### Which of the crystals of space group Imma has the wanted degree of spin polarisation near the Fermi level

I want to find which of 12 crystals of space group Imma has a degree of spin polarisation near the Fermi level of 67 %, within 2 %. I calculate the degree of spin polarisation near the Fermi level one candidate at a time with PBEsol in VASP.

I list the volume per atom of each candidate here, as known from earlier calculations.

```
candidate  volume per atom (Å³)
NbCoCu                    12.74
LaCoO3                    10.90
FePdB2                     8.91
SrFePt                    18.57
CeFeRu                    16.10
YMnCo                     15.17
TiAlCu                    14.23
LaFeO3                    11.17
YVO3                      11.04
FeNi2Pt                   12.03
SrMnPt                    19.63
CuSnO2                    16.69
```

Earlier results for crystals of space group Imma show that those with a larger volume per atom mostly have a lower degree of spin polarisation near the Fermi level. I use this to guide the choice. The first run, on FeNi2Pt, gives 60 %. To bring the value up I go to a smaller volume per atom: LaFeO3 at 11.17 Å³ gives 64 %. The last two results define a straight line that reaches the target at a volume per atom of about 10.53 Å³. Of the candidates not yet calculated, LaCoO3 (10.90 Å³) is closest, and its result is 67 %. That matches the target of 67 %, so the search ends here after three runs.